**Picking out one of the crystals of space group P3m1 by its density of states near the Fermi level**

Out of 12 crystals of space group P3m1, which one has a density of states near the Fermi level of 0.34 states/eV per atom, within 0.04 states/eV per atom? We calculate density of states near the Fermi level one candidate at a time with PBEsol in GPAW. For each candidate, the volume per atom is already known from earlier calculations, as shown in the table.

| candidate | volume per atom (Å³) |
|---|---|
| In2Co2NiAu | 14.345 |
| Ni2RhMo | 12.652 |
| Rh3Ru7 | 13.408 |
| NbWSiC | 12.983 |
| NiIr2Mo2Si4 | 15.226 |
| GaIn2SbAs2 | 28.343 |
| In4Ag3Au | 20.260 |
| Cu2PtRh | 13.172 |
| InCuAuSn | 20.000 |
| Ta2WMoP4 | 14.858 |
| RuPbAsP | 22.959 |
| Si2Ge3Sn | 23.658 |

In crystals of space group P3m1, the trend from earlier results is that the density of states near the Fermi level is mostly lower where the volume per atom is larger. We'll let that guide the choice. First up is Ta2WMoP4: 0.41 states/eV per atom. The value being too high, the search turns to InCuAuSn, which has a larger volume per atom (20.000 Å³). Its calculated value is 0.32 states/eV per atom. That's within the tolerance of the target, so we have found our crystal.